For In3SbP2 (P3m1), the biaxial strain in the (0001) plane is varied until the density is within 0.01 g/cm³ of 5.05 g/cm³. The runs use PET-OMAD-S in UPET. No runs can be made at settings other than -2, -1, 0, +1 and +2 %.

A first run at 0 % yields 5.18 g/cm³. The value so far is too high. Since stretching a crystal usually lowers its density, the next setting is +2 %, which gives 5.04 g/cm³. With this result the target of 5.05 g/cm³ is met within the tolerance, after two runs in total.